Here I determine the biaxial strain in the (0001) plane at which Cu3BiS3 (R-3) reaches a volume per atom of 18.27 Å³, within 0.03 Å³, by calculation with PBEsol in VASP. The settings available to me are -1.6, -0.8, 0, +0.8 and +1.6 %, and nothing in between.

I start at −0.8 %, which gives 17.79 Å³. So far the value is too low. From physics, stretching a crystal usually gives it more volume. I therefore continue with 0 %, and the result is 17.95 Å³. I draw a straight line through the last two results. It meets the target near +1.60 %, so I run at +1.6 %, the closest setting, and get 18.28 Å³. I am now within the tolerance of the target and stop after three runs.